## Selecting from crystals of space group P6_3/mmc by formation energy

The task: find, among 11 crystals of space group P6_3/mmc, a crystal whose formation energy equals -3.36 eV/atom to within 0.10 eV/atom. SevenNet-l3i5 calculations in SevenNet handle one candidate at a time. Earlier calculations supply the mean nearest-neighbour distance for all candidates. We list them in the table below.

\begin{tabular}{lr}
\hline
candidate & mean nearest-neighbour distance (Å) \\
\hline
CoSi & 2.238 \\
YTiO3 & 2.056 \\
LiTlCo2 & 2.538 \\
Hf2Al3C4 & 2.105 \\
Ti3SiC2 & 2.211 \\
MgO & 2.032 \\
Nb4AlN3 & 2.283 \\
ScAlSe3 & 2.573 \\
Pt2Si & 2.545 \\
NaBiO2 & 2.206 \\
LuAlO3 & 1.937 \\
\hline
\end{tabular}

Earlier results on crystals of space group P6_3/mmc guide the search. In that group, crystals whose mean nearest-neighbour distance is larger mostly have a higher formation energy. First we compute Pt2Si and find a formation energy of -0.48 eV/atom. The value lies above the target, so the next candidate has a smaller mean nearest-neighbour distance: MgO at 2.032 Å, giving -2.66 eV/atom. That is too high, so we take a crystal with a smaller mean nearest-neighbour distance: LuAlO3, with 1.937 Å. It gives -3.33 eV/atom. The answer is LuAlO3: its value of -3.33 eV/atom meets the target of -3.36 eV/atom after three runs.